Li (bcc): finding the share of Li replaced by Mg that gives the wanted elastic constant C11

At what share of Li replaced by Mg does the elastic constant C11 of Li (bcc) come to 12.75 GPa within 0.90 GPa? I determined this with PET-MAD-S 1.6 calculations in UPET. The available runs cover 0, 12.5, 62.5, 87.5 and 100 % and nothing in between.

At 12.5 % the result is 15.72 GPa.
Since the result is too high and one point gives no direction, I add a run at 0 %. It gives 13.35 GPa.
This result meets the target within the tolerance, and two runs were enough.